Aim: among 14 crystals of space group R-3m, find one with an elastic constant C11 of 480.0 GPa, within 20.0 GPa. Candidates are calculated one by one with PBE in the unnamed plane-wave code. The table lists the volume per atom for each candidate, taken from earlier calculations.

```
candidate   volume per atom (Å³)
SiC                         11.1
Ni3SnPbS2                   17.6
Cs2BrCl                     47.3
MgPb                        26.9
RbKCd2O3                    29.7
Cs4PBr                      54.3
In2CN                       13.6
Ti6NbN7                      9.8
Al4Ni3Ag                    13.6
TaW6Mo                      16.3
Y2ScAlN4                    12.4
Si2Ge3SnN8                  10.2
Sc4InN5                     11.8
KYS2                        26.2
```

For crystals of space group R-3m, earlier results link a larger volume per atom with a lower elastic constant C11 in most cases. That trend steers the choice of candidate. The first candidate is Ni3SnPbS2, with an elastic constant C11 of 96.2 GPa. Too low. The next candidate should have a smaller volume per atom, so Ti6NbN7 (9.8 Å³) is tried. It gives 509.9 GPa. A straight line through the two latest results meets the target at a volume per atom of about 10.4 Å³. Si2Ge3SnN8 (10.2 Å³) is the nearest still untried, and it gives 478.1 GPa. This crystal is the one sought. The search is complete after three runs.